**Setting the strain normal to the plane of InTe (rock salt) by adjusting the biaxial strain in the (001) plane**

At which biaxial strain in the (001) plane does the strain normal to the plane of InTe (rock salt) come to −0.3 %, within 0.1 %? This is determined here with LDA calculations carried out in GPAW 26.7.0. For this question, the available settings are -1, -0.5, +0.5 and +1 %. Runs at any setting in between cannot be made.

Starting at +1 %, the calculation returns −0.6 %. A crystal that is stretched in a plane usually gets thinner across it, as is known from physics. With the current value too low, this fixes the side on which the next setting lies, and −0.5 % was therefore run. Its result was 0.3 %.

By a linear estimate from the two most recent runs, the target lies at about +0.50 %. The calculation at the nearest available setting, +0.5 %, gives −0.3 %. This is within the tolerance, and the search ends here after three runs.